## Which pressure gives the wanted density for NaI (rock salt)

Target: a density of 2.93 g/cm³ for NaI (rock salt), within 0.10 g/cm³. The setting to vary is the pressure. All runs use PBE in the unnamed code. Settings are fixed in advance. They are -2, -1, 0, 0.3, 0.7, 1.5, 3, 5, 7.5 and 10 GPa, and runs are possible at these only.

At 0 GPa, the first calculation gives 3.58 g/cm³. The value so far is too high. It is known that pressure raises the density. The next setting is therefore -2 GPa. It gives 2.87 g/cm³. This is within the tolerance. The search ends.